Using PET-OMAD-S in UPET 0.3.1, we calculate the formation energy of 14 crystals that contain aluminium one by one until a value of -0.49 eV/atom, within 0.03 eV/atom, is found.

As a starting point, earlier calculations supply the volume per atom of each candidate, summarised below.

| candidate | structure | volume per atom (Å³) |
|---|---|---|
| AlInSbP | Cm | 26.8 |
| Sc2V2AlGaAs2 | P2_1 | 16.2 |
| Al2Ru3Mo3 | R32 | 14.3 |
| Sc2AlN3 | Immm | 10.3 |
| VAl3 | I4/mmm | 14.4 |
| AlInHgTe4 | I-4 | 32.7 |
| Al2AsP | Pm | 21.6 |
| AlIn2Sb3 | I-4m2 | 32.6 |
| AlGa3Bi3P | Cm | 28.4 |
| AlGaIn2Sb2As2 | Pc | 28.5 |
| Hf3AlC | Cmcm | 17.0 |
| ScAl2B5As8 | Cm | 16.8 |
| AlPt3 | I4/mcm | 14.5 |
| Nb5Al2C3 | R-3m | 13.7 |

Among crystals that contain aluminium, a larger volume per atom mostly goes with a higher formation energy, as earlier results show. This tells us which candidates to try first.

Starting with AlGa3Bi3P, we obtain a formation energy of 0.00 eV/atom.

The result lies above the target, and we therefore turn to a crystal with a smaller volume per atom: Al2AsP, whose volume per atom is 21.6 Å³. It gives -0.49 eV/atom.

With -0.49 eV/atom, Al2AsP lies within the tolerance, and the search ends after two runs.